Which of 8 crystals of space group P4mm reaches a minimum direct gap of 2.33 eV, within 0.08 eV? Candidates are calculated one after another with G0W0@PBEsol in VASP 6.6.1. Structural relaxation was done separately, with PBE+D3(BJ), before these runs.

Known mean atomic mass for all candidates is listed below.

```
candidate  mean atomic mass (u)
Bi2IBrO2                 109.46
Sb2IBrO2                  80.39
MgTiO3                    24.03
Cu2ICl                    72.36
MgGeO3                    28.99
Ag2ICl                    94.52
MgHfO3                    50.16
MgZrO3                    32.71
```

For crystals of space group P4mm, earlier results link a higher mean atomic mass to a smaller minimum direct gap in most cases. This trend guides which candidate comes next.

Candidate one, MgTiO3, yields 5.10 eV. The result is above target. Next is Ag2ICl, with a higher mean atomic mass of 94.52 u, giving 2.31 eV. With this result inside the tolerance, this crystal is the answer. The search ends.